We look for the pressure at which NaLuTi2O6 (Amm2) has an effective hole mass of 1.492 mₑ, within 0.006 mₑ, and run PBE calculations in the unnamed plane-wave code to find it. We pick the answer from 0, 2.5, 5 and 7.5 GPa, because those are the only settings we can run.

At 7.5 GPa, the first calculation yields 1.454 mₑ. We begin at the edge of the range and get a value that is too low. This leaves one direction open, so we continue with 5 GPa and obtain 1.491 mₑ. That is close enough to the target of 1.492 mₑ, and the search ends.